Calculations with r2SCAN in VASP 6.6.1 were used to find at which pressure the mean nearest-neighbour distance of Sr2ZrHfO6 (P4/mmm) came to 2.173 Å, within 0.003 Å. Only 0, 4, 8 and 16 GPa were available as settings for the runs.

A first run was made at 0 GPa, giving 2.228 Å. At this point the result was too high. It is known that pressure usually brings the atoms closer together, so the search moved to 4 GPa. This gave 2.212 Å.

A linear estimate from the last two runs put the target at about 13.8 GPa, so the next run was at 16 GPa, the closest setting available. It gave 2.172 Å. That value was close enough to 2.173 Å, and the search stopped there, having taken three runs.